Finding the pressure that gives HfSnSe4 (P4/mmm) the volume per atom I want

The aim is to locate the pressure for which the volume per atom of HfSnSe4 (P4/mmm) comes to 24.342 Å³ within 0.070 Å³, using PET-MAD-S 1.6 in UPET 0.3.1. Only 0, 1, 2 and 4 GPa are available as settings for the runs.

A first calculation at 0 GPa comes out at 24.739 Å³. At this point the result is too high. We know that pressure lowers the volume per atom, so the search moves to 1 GPa, and that run gives 24.339 Å³. This is close enough to the target of 24.342 Å³, and the search ends after two runs. For exactly 24.342 Å³, the interpolation between runs points to roughly 0.99 GPa.